Calculations with PBE in CP2K 2026.2 were used to find the share of Al replaced by Sc that brings the band gap of GaAl3N4 (Pm) to 3.3 eV within 0.1 eV. Within this data set, the setting takes the values 0, 33.3, 66.7 and 100 % only.

The search starts at 66.7 %, with a result of 2.7 eV. As the value is below the target and its dependence on the setting is not yet known, a further run was made at 0 %, yielding 3.4 eV. The result agrees with the target of 3.3 eV within the tolerance, so no further runs were made. An interpolation between the runs gives about 9.5 % as the setting for exactly 3.3 eV.